Search of crystals that contain fluorine for a set value of Young's modulus

Which of 13 crystals that contain fluorine has a Young's modulus of 97.58 GPa, within 3.00 GPa? To answer this, the Young's modulus is calculated for one candidate at a time with WC in SIESTA 5.4.2.

For each candidate, the volume per atom is already known from previous calculations and is tabulated below.

<table>
<tr><th>candidate</th><th>structure</th><th>volume per atom (Å³)</th></tr>
<tr><td>CsKHfF6</td><td>P3m1</td><td>17.3</td></tr>
<tr><td>Li2LuYF8</td><td>I-4</td><td>11.8</td></tr>
<tr><td>CaCdPF</td><td>P4/nmm</td><td>17.8</td></tr>
<tr><td>CsHfTlF6</td><td>P3m1</td><td>17.5</td></tr>
<tr><td>Na2YTe2F</td><td>Cmmm</td><td>27.9</td></tr>
<tr><td>AlF3</td><td>ReO3 type</td><td>11.9</td></tr>
<tr><td>MgAuF3</td><td>cubic perovskite</td><td>12.2</td></tr>
<tr><td>CaPbF4</td><td>R-3m</td><td>15.1</td></tr>
<tr><td>Li2AgF3</td><td>P6_3/mcm</td><td>10.7</td></tr>
<tr><td>Mg3HgF8</td><td>C2/m</td><td>12.4</td></tr>
<tr><td>Li2HfF6</td><td>P-31m</td><td>11.0</td></tr>
<tr><td>BaPbF6</td><td>R-3m</td><td>15.8</td></tr>
<tr><td>LaH2F</td><td>P6/mmm</td><td>17.1</td></tr>
</table>

The choice is guided by earlier results for crystals that contain fluorine: within that group, those with a larger volume per atom mostly show a lower Young's modulus.

The first calculation, for AlF3, yields 201.19 GPa.

Since the result exceeds the target, CaCdPF is chosen next for its larger volume per atom of 17.8 Å³. Its value is 78.81 GPa.

A linear estimate based on the last two results puts the required volume per atom at about 16.9 Å³. The nearest candidate left is LaH2F, with 17.1 Å³, and the calculation gives 50.35 GPa.

The result for LaH2F moved away from the target, against the rule of thumb, so volume per atom is not all that counts. The search continues. Since the result falls short of the target, MgAuF3 is chosen next for its smaller volume per atom of 12.2 Å³. Its value is 96.30 GPa.

This is the crystal sought, as its value is close enough to 97.58 GPa.